The Debye temperature of crystals of space group R-3m that contain sulfur compared with a target value

We look for a crystal with a Debye temperature of 207.78 K, allowing 7.00 K, among 8 crystals of space group R-3m that contain sulfur. One candidate at a time is calculated with PBEsol in VASP. Before the search begins, the mean atomic mass is already available for every candidate, as shown below.

```
candidate,mean atomic mass (u)
Sc2Ni3S2,47
Sc2AsS,49
NaLaS2,57
BaSnS2,80
SnPb4Te3S2,139
LiSbS2,48
Cs2CdS2O6,49
YTlS2,89
```

Earlier data on crystals of space group R-3m that contain sulfur show a tendency that helps here. Those with a higher mean atomic mass mostly have a lower Debye temperature, and the next candidate is chosen accordingly.

For Sc2AsS, the first candidate, the calculated Debye temperature is 474.59 K. The value is too high. A higher mean atomic mass should help, so SnPb4Te3S2 (139 u) is next. Its result is 205.72 K. This is close enough to 207.78 K, so this crystal is the answer to the search.